# Screening films that contain hafnium for a given density of states near the Fermi level

This section looks for a density of states near the Fermi level of 0.820 states/eV per atom, within 0.030 states/eV per atom, among 13 films that contain hafnium. We compute the density of states near the Fermi level of each candidate separately, with PBEsol in Quantum ESPRESSO. The table below gives the mean nearest-neighbour distance of every candidate. These values come from earlier calculations.

\begin{tabular}{lrrr}
\hline
candidate & crystal structure & film & mean nearest-neighbour distance (Å) \\
\hline
HfTi2CN2(110) & I4/mmm & 8.8 Å & 2.07 \\
CaHfZnIr(110) & F-43m & 9.4 Å & 2.70 \\
SrHfB2C2(11-20) & P-3m1 & 7.4 Å & 1.96 \\
ZrHfNbN3(010) & Imm2 & 6.7 Å & 2.16 \\
ZrHfCN(010) & P2\_1/m & 4.9 Å & 2.20 \\
HfTiN(010) & Cmmm & 15.0 Å & 2.12 \\
HfCo2Si2(100) & I4/mmm & 3.7 Å & 2.30 \\
Zr2HfN3(010) & Immm & 9.1 Å & 2.19 \\
HfSn(001) & P2\_13 & 11.2 Å & 2.92 \\
HfMoN2(11-20) & P-6m2 & 5.4 Å & 2.09 \\
Hf5NbN6(100) & C2/m & 4.7 Å & 2.17 \\
HfTiSi2(010) & Pmc2\_1 & 5.1 Å & 2.50 \\
HfTiC(010) & Cmmm & 15.3 Å & 2.15 \\
\hline
\end{tabular}

In earlier results for films that contain hafnium, the mean nearest-neighbour distance and the density of states near the Fermi level mostly rise together. A larger mean nearest-neighbour distance thus points to a higher density of states near the Fermi level. This guides the choice.

1. First comes HfTi2CN2(110). Its result is 0.300 states/eV per atom.
2. This is too low. So a crystal with a larger mean nearest-neighbour distance is next: HfTiSi2(010), with a mean nearest-neighbour distance of 2.50 Å. It gives 1.061 states/eV per atom.
3. The last two results suggest, on a straight line, a mean nearest-neighbour distance of about 2.36 Å. So HfCo2Si2(100) comes next, with 2.30 Å. It gives 0.836 states/eV per atom.

This crystal meets the target of 0.820 states/eV per atom. No more candidates need testing.